The aim was to find the strain along [11-20] under uniaxial stress at which the mean nearest-neighbour distance of Co6WMo (P-6m2) reached 2.4816 Å, within 0.0020 Å. This was answered with PBE calculations in VASP 6.6.1. Runs were possible only at the following settings: -2, -1, 0, +1 and +2 %.

The first run, at -2 %, gave 2.4627 Å. The result up to this point was too low, and stretching a crystal usually moves its atoms apart. The search therefore went on with -1 %, which gave 2.4807 Å. The value lay within the tolerance, which ended the search.